Locating the share of In replaced by Al at which InN (zinc blende) attains a required band gap

At which share of In replaced by Al does the band gap of InN (zinc blende) come to 1.2 eV within 0.2 eV? This was determined from a series of PBE0 calculations performed with VASP. The structures employed here were taken from earlier relaxations performed with PBEsol. Runs are available at 0, 25, 50, 75 and 100 % and at no other settings.

The first run, at 100 %, gives 5.3 eV. Since the first run was made at an extreme setting and the value obtained was too high, the remaining settings all lie on one side. Of these, 75 % is the next, and it gives 4.5 eV. This moves towards the target but does not reach it. Continuing in the same direction to 25 % yields 2.2 eV. From the last two runs, a linear estimate puts the target at approximately 3 %. At 0 %, the closest available setting, the value is 1.2 eV. With the target of 1.2 eV now matched within the tolerance, the search ends after four runs.